Here is a search problem. For RuO2 (rutile), at which thickness of a film with (100) faces does the mean nearest-neighbour distance come to 1.944 Å within 0.002 Å? The runs use PBE in CP2K. The available settings are limited to 4.5, 6.7, 8.9 and 11.2 Å.

At 6.7 Å, the first calculation gives 1.931 Å. We are below the target and need a second point to find the direction. At 4.5 Å, the result is 1.910 Å.

The direction was wrong, so the next setting is 8.9 Å, on the other side. The result is 1.937 Å. The last step went the right way but not far enough, so we go further to 11.2 Å. This gives 1.943 Å. This meets the target of 1.944 Å within the tolerance, which took four runs in all.